## Finding the strain along [100] under uniaxial stress that gives HfO2 (P2_1/c) the band gap we want

You wanted to know at which strain along [100] under uniaxial stress HfO2 (P2_1/c) has a band gap of 3.89 eV, to within 0.01 eV. I ran PBE in GPAW at several settings to find out. Runs are possible at -3, -1.5, 0, +1.5 and +3 % and at no setting in between.

The first run, at 0 %, gave 3.96 eV.

The value was above the target, so I added a run at +1.5 % to see the direction. That gave 3.93 eV.

The last two runs, joined by a straight line, point to roughly +3.5 %. I used +3 %, the closest available, and it gave 3.89 eV.

That was close enough, so the search ended after three runs.